Candidates are 11 crystals of space group P4_2/nmc. Want mean nearest-neighbour distance at 2.4986 Å, within 0.0200 Å. PET-MAD-S 1.6 in UPET 0.3.1, one at a time. Candidates and their mean atomic mass, known in advance:

<table>
<tr><th>candidate</th><th>mean atomic mass (u)</th></tr>
<tr><td>ZrO2</td><td>41.07</td></tr>
<tr><td>ZrSe2</td><td>83.06</td></tr>
<tr><td>TiS2</td><td>37.33</td></tr>
<tr><td>HfO2</td><td>70.16</td></tr>
<tr><td>SnO2</td><td>50.24</td></tr>
<tr><td>TiO2</td><td>26.62</td></tr>
<tr><td>CsScCl4</td><td>53.28</td></tr>
<tr><td>HfS2</td><td>80.87</td></tr>
<tr><td>ZrS2</td><td>51.78</td></tr>
<tr><td>Sn2OF2</td><td>58.28</td></tr>
<tr><td>HfSe2</td><td>112.14</td></tr>
</table>

We pick using a trend seen before in crystals of space group P4_2/nmc. Those with a higher mean atomic mass mostly have a larger mean nearest-neighbour distance. The trend is not assumed beyond crystals of space group P4_2/nmc.

First calculation, ZrSe2: 2.6478 Å. The value is too high. With a lower mean atomic mass of 70.16 u, HfO2 is next and gives 2.0568 Å. Linear estimate for mean atomic mass: 79.80 u. HfS2 is closest among those left, with 80.87 u. Value 2.5010 Å. This is the crystal we were looking for. The search ends.